The aim is to find, among 14 crystals that contain phosphorus, one with a mean nearest-neighbour distance of 2.467 Å (tolerance 0.040 Å). Candidates are calculated one by one using HSE06 in VASP. Known values of mean atomic mass for all candidates:

| candidate | structure | mean atomic mass (u) |
|---|---|---|
| MgPbP2 | I-42d | 73.36 |
| Al2PN | P3m1 | 24.74 |
| Al2Ga4Sb3P3 | P3m1 | 65.92 |
| Al3InP4 | Pmm2 | 39.96 |
| Na4P3C4N | Pmm2 | 20.58 |
| PNO | Cc | 20.33 |
| MgVPO6 | Cm | 22.47 |
| Na2PC2N | Pmm2 | 19.16 |
| Ba2Ca2BiPS | I4mm | 89.55 |
| AlGaIn3P5 | C222_1 | 59.60 |
| Cd4SiGe3As4P4 | P1 | 69.95 |
| In7As3P4 | R3m | 82.31 |
| AlGa3Sb3P | R3m | 79.05 |
| In3AuP2Te2 | P-4m2 | 107.32 |

Earlier work on crystals that contain phosphorus suggests that their mean atomic masses and mean nearest-neighbour distances mostly rise together, a higher mean atomic mass going with a larger mean nearest-neighbour distance. That guided the selection here. MgVPO6 is calculated first and gives 1.639 Å. With the result too low, the next choice is In7As3P4, which has a higher mean atomic mass (82.31 u). The calculation gives 2.577 Å. On a linear estimate the target corresponds to a mean atomic mass of about 75.29 u. Among those left, MgPbP2 lies closest with 73.36 u. Its result is 2.559 Å. Draw a straight line through the last two results. It reaches the target near a mean atomic mass of 27.62 u. The closest remaining candidate is Al2PN (24.74 u), and it gives 2.020 Å. Taking the last two results as points on a straight line places the target at a mean atomic mass near 65.06 u. With 65.92 u, Al2Ga4Sb3P3 is the nearest remaining candidate. It gives 2.458 Å. The result lies within the tolerance, which makes this the crystal being looked for.